Which of 11 crystals of the NiAs type has a volume per atom of 14.737 Å³ within 0.400 Å³? The volume per atom is calculated with PET-OMat-S in UPET 0.3.1, one candidate at a time.

The table gives the known mean atomic mass of each candidate.

```
candidate,mean atomic mass (u)
CuBi,136.3
SnSe,98.8
FeSe,67.4
FeS,44.0
GdN,85.6
AgPt,151.5
InN,64.4
FeTe,91.7
RhBi,155.9
HfGe,125.6
MnBi,132.0
```

Earlier results for crystals of the NiAs type show that those with a higher mean atomic mass mostly have a larger volume per atom, which guides the choice.

MnBi comes first and gives 23.157 Å³. Too high. The next candidate has a lower mean atomic mass: InN, at 64.4 u, gives 13.471 Å³. From the last two results, a straight line suggests a mean atomic mass of about 73.2 u. FeSe, with 67.4 u, is nearest among the rest and gives 16.816 Å³. The search ended with no match. The guiding rule and the results so far place the mean atomic mass of the wanted crystal between 64.4 u and 67.4 u. No untried candidate lies in this interval. Closest result: InN, with 13.471 Å³.